Using VASP at the PBEsol level, I search for the pressure that brings the maximum zone-centre phonon frequency without LO shift of Na3Hg (Fm-3m) to 143.68 cm⁻¹, with a tolerance of 2.00 cm⁻¹. I could only run calculations at 0, 1.5, 3, 4.5 and 6 GPa, so the answer is restricted to these settings.

The initial run at 6 GPa gives a value of 190.67 cm⁻¹.

I began at an extreme of the setting range and obtained a value above the target. That left settings on one side only, and I continued with 4.5 GPa, which yielded 183.38 cm⁻¹.

I continue in the same direction to 1.5 GPa, as the previous step was too short. It gives 169.39 cm⁻¹.

The last step went in the right direction but not far enough, so I continue to 0 GPa. This gives 143.70 cm⁻¹.

This matches the target of 143.68 cm⁻¹ within the tolerance, so I stopped the search after four runs.

The following table collects these runs in the order I made them.

```
pressure (GPa)  max. phonon at Γ, no LO shift (cm⁻¹)
6                                             190.67
4.5                                           183.38
1.5                                           169.39
0                                             143.70
```